Goal: find the strain along [001] under uniaxial stress at which PbTe (rock salt) has a minimum direct gap of 0.594 eV, give or take 0.010 eV. Method: PBEsol in VASP. For this check, the available settings are -2.4, -1.2, 0, +1.2 and +2.4 %, so the answer has to come from one of those.

Starting at 0 % gives 0.650 eV. Above target. To see which way to go, the next run is at +1.2 %, with 0.666 eV. That step went the wrong way. Trying -1.2 % on the other side gives 0.617 eV. The last two runs, joined by a straight line, hit the target at roughly -2.3 %. -2.4 % is the nearest setting I can use, and it gives 0.564 eV. No setting hits the target. -2.4 % and -1.2 % are neighbours and their results bracket 0.594 eV, yet both fall outside the tolerance. Best of the two is -1.2 % at 0.617 eV. Interpolating linearly, the target would be reached near -1.7 %.